# Selection by volume per atom from crystals that contain gallium

Which of 15 crystals that contain gallium has a volume per atom of 9.7 Å³, within 0.6 Å³? Volume per atom is calculated for one candidate at a time with PBEsol in ABINIT. The following table lists the known mean atomic mass of each candidate.

```
candidate     structure  mean atomic mass (u)
Ga3InAs4          P-4m2                  78.0
MgAl2Ga2CdO8       Imm2                  32.7
Al2GaP3            P3m1                  36.1
Ga4Sb2AsP          P3m1                  78.5
Ga3AsPN            Imm2                  54.8
Sc3GaO6              R3                  30.1
Ga4SeS3              Pm                  56.8
AlGa2As2P          P3m1                  57.9
AlGa2P3           I-4m2                  43.2
AlGaInAs3          Imm2                  72.7
GaInP2              R3m                  61.6
Al2Ga2Sb3As        P3m1                  79.2
GaAl3N4            C2/m                  25.8
AlGa3O6              R3                  33.2
Sc3AlGa4P8         Fmm2                  43.0
```

Earlier results for crystals that contain gallium show that those with a higher mean atomic mass mostly have a larger volume per atom. This guides the choice of candidates.

The first candidate is Ga3AsPN. Its volume per atom is 17.6 Å³. Above target. A candidate with a lower mean atomic mass is taken: Sc3GaO6, mean atomic mass = 30.1 u, giving 11.0 Å³. The result exceeds the target. The next choice, GaAl3N4, has a lower mean atomic mass of 25.8 u and gives 10.1 Å³. With 10.1 Å³, GaAl3N4 meets the target of 9.7 Å³ after three runs.